In this section I look among 16 crystals of space group Pmmm for one whose Fermi velocity is 1.9 ×10⁵ m/s, to within 0.2 ×10⁵ m/s. Each candidate was calculated in turn with LDA, using VASP 6.6.1. Earlier calculations provide the mean nearest-neighbour distance of every candidate, and I collect them here.

| candidate | mean nearest-neighbour distance (Å) |
|---|---|
| GaCdCu | 2.53 |
| Ni3Au | 2.43 |
| TaNbSi2 | 2.57 |
| TaCoIrRu | 2.65 |
| HfTaSi2 | 2.63 |
| Ni3Pt | 2.44 |
| ZrTaSi2 | 2.64 |
| VWSi2 | 2.49 |
| NbCoRuMo | 2.65 |
| TiTaSi2 | 2.57 |
| FeNi3 | 2.42 |
| Fe2CoNi | 2.39 |
| ZrNbSi2 | 2.64 |
| Ti2SiGe | 2.60 |
| Ni3Pd | 2.43 |
| TaNbMo2 | 2.73 |

In earlier results for crystals of space group Pmmm, the mean nearest-neighbour distance and the Fermi velocity have mostly risen together, a larger mean nearest-neighbour distance going with a higher Fermi velocity. I follow this trend in picking the next candidate.

For NbCoRuMo, the first candidate, I obtain 4.6 ×10⁵ m/s. Too high. The next choice is therefore GaCdCu, with a smaller mean nearest-neighbour distance of 2.53 Å. Its result is 10.6 ×10⁵ m/s. Against the tendency I had assumed, GaCdCu moves the value away from the target. This shows that the mean nearest-neighbour distance does not determine everything. The search continues. As the value is too high, I went on to FeNi3, whose mean nearest-neighbour distance of 2.42 Å is smaller. The calculation gives 2.6 ×10⁵ m/s. This is too high, so I turned to a crystal with a smaller mean nearest-neighbour distance: Fe2CoNi, whose mean nearest-neighbour distance is 2.39 Å. It gives 2.0 ×10⁵ m/s. The search is over: this is the crystal that meets the target of 1.9 ×10⁵ m/s.